This workflow searches 12 crystals that contain yttrium for one whose band gap equals 5.476 eV to within 0.200 eV, calculating candidates one after another with r2SCAN in VASP. Before these calculations, the crystal structures had been relaxed with a different method, PBE.

The table below gives the mean atomic mass of each candidate, which is available before the search begins.

| candidate | mean atomic mass (u) |
|---|---|
| YInN2 (R-3m) | 57.94 |
| YCo3B2 (P6/mmm) | 47.89 |
| Y10Si3Ge3 (P-62m) | 74.45 |
| YAl2InN4 (P3m1) | 39.21 |
| YCrO3 (R-3c) | 37.78 |
| YGaPdO4 (I4mm) | 47.01 |
| LaYAlGaO6 (R3) | 42.05 |
| YSc2N3 (P2/m) | 36.81 |
| YScO3 (R3c) | 36.37 |
| YTaO4 (P2/c) | 55.64 |
| KYPt2As2 (Pmm2) | 111.33 |
| YHO2 (Pmn2_1) | 30.48 |

Earlier results for crystals that contain yttrium indicate that a higher mean atomic mass mostly goes with a smaller band gap, and the workflow uses this to choose among the candidates.

1. Starting the search, YInN2 is calculated first and gives 1.940 eV.
2. This is too low, so the next candidate should have a lower mean atomic mass. The choice is YHO2, whose mean atomic mass is 30.48 u, and it gives 5.380 eV.

This crystal satisfies the target within the tolerance, which ends the search after two runs.